The aim was to find which of 9 crystals that contain germanium had a band gap of 4.9 eV, within 0.2 eV. The band gap was calculated with HISS+SOC in the unnamed plane-wave code for one candidate at a time. The crystal structures had been relaxed beforehand with r2SCAN.

The following table gives the mean atomic mass of each candidate, which was known before the search began.

| candidate | structure | mean atomic mass (u) |
|---|---|---|
| Cd2Ge2Sb3P | C2 | 96 |
| Cu2HgGeTeSeS2 | Cm | 84 |
| ZnGeP2 | I-42d | 50 |
| ZnCu2GeSe4 | I-4 | 73 |
| ZrGeO4 | Pmn2_1 | 38 |
| Si3Ge4Sn | R3m | 62 |
| W3Ge4 | I4/mmm | 120 |
| ZnBeGe2N4 | I-4 | 34 |
| PdGe | Pnma | 90 |

The choice of candidates was guided by earlier results for crystals that contain germanium, in which the band gap was mostly smaller where the mean atomic mass was higher. PdGe was calculated first, and its band gap was found to be 0.0 eV. To raise the result, a candidate with a lower mean atomic mass was selected, namely ZnBeGe2N4 (34 u). It gave 4.7 eV. This result identified the crystal that had been sought, after two runs.